The aim here is to find the biaxial strain in the (100) plane at which the volume per atom of FeNiB2 (I-4m2) comes to 8.265 Å³, within 0.010 Å³. Each step is a PET-OMat-S calculation run in UPET. Calculations are available only at 0, +1.2, +2.4 and +3.6 %, so the answer has to be one of these settings.

A first calculation at 0 % yields 7.975 Å³.

With the value too low, the relevant fact is that stretching a crystal usually gives it more volume. Accordingly the next run uses +2.4 %, giving 8.168 Å³.

Drawing a straight line through the last two results, we expect the target near +3.6 %. We therefore run at +3.6 %, the closest available setting, and obtain 8.262 Å³.

The result is therefore acceptable and no further runs are needed.